To find a mean nearest-neighbour distance of 2.0271 Å within 0.0400 Å among 9 crystals of two elements, candidates are calculated one at a time with SevenNet-0 in SevenNet 0.13.0. Known values of mean atomic mass for the candidates are given below.

| candidate | structure | mean atomic mass (u) |
|---|---|---|
| Zn3O4 | Fd-3m | 37.2 |
| YbPt5 | P6/mmm | 191.4 |
| TiAl2 | Cmcm | 33.9 |
| FeAs4 | C2/c | 71.1 |
| PbS | rock salt | 119.6 |
| TiAg3 | Cu3Au type | 92.9 |
| NbO2 | P4_2/mnm | 41.6 |
| Nb2O5 | C2/c | 38.0 |
| YCu | Pnma | 76.2 |

The choice uses the trend found earlier for crystals of two elements: a higher mean atomic mass mostly comes with a larger mean nearest-neighbour distance.

1. Nb2O5 comes first and gives 1.8803 Å.
2. This is too low, so a crystal with a higher mean atomic mass follows: NbO2 (41.6 u), which gives 2.0290 Å.

The search therefore ends here, with this crystal as the one sought.